Out of 9 crystals of three elements, which one has a longitudinal speed of sound of 3.6 km/s, to within 0.2 km/s? I calculated the candidates one by one with PBEsol+D3(BJ)-ATM in the unnamed plane-wave code.

Earlier calculations give the mean nearest-neighbour distance for every candidate, listed below.

```
candidate         structure  mean nearest-neighbour distance (Å)
ZrGeO4                I-4m2                                 1.92
HgZnTe2               P-4m2                                 2.65
Zn3HgTe4              P-43m                                 2.63
NaMgAs               P4/nmm                                 2.74
YAlO3                  Imma                                 1.94
NaMgP                P4/nmm                                 2.65
CaMg2Sb2              P-3m1                                 2.88
YAlO3      cubic perovskite                                 1.98
CaMg2Bi2              P-3m1                                 2.95
```

For crystals of three elements, earlier results show that those with a larger mean nearest-neighbour distance mostly have a lower longitudinal speed of sound. That helps decide which candidate to try next.

Starting with YAlO3 (cubic perovskite), the calculated longitudinal speed of sound is 8.8 km/s. That is too high, so the next candidate should have a larger mean nearest-neighbour distance: CaMg2Bi2, with 2.95 Å. It gives 3.6 km/s. With this result the crystal counts as a match for 3.6 km/s, and no further candidates need to be checked.